At what share of Sn replaced by Ge does Si2SnC (R3m) reach a density of 3.61 g/cm³, to within 0.03 g/cm³? To find out, we run PBE calculations in GPAW 26.7.0 at several settings. Calculations are possible at 0, 33.3, 66.7 and 100 %, and at no other settings.

At 33.3 %, the first calculation comes out at 4.04 g/cm³. That is too high, and one run does not tell us which way to go, so we try 66.7 % next. It gives 3.84 g/cm³. Still short of the target after a step in the right direction. At 100 %, further along, the value is 3.60 g/cm³. Since the value is within the tolerance, the workflow stops at this point.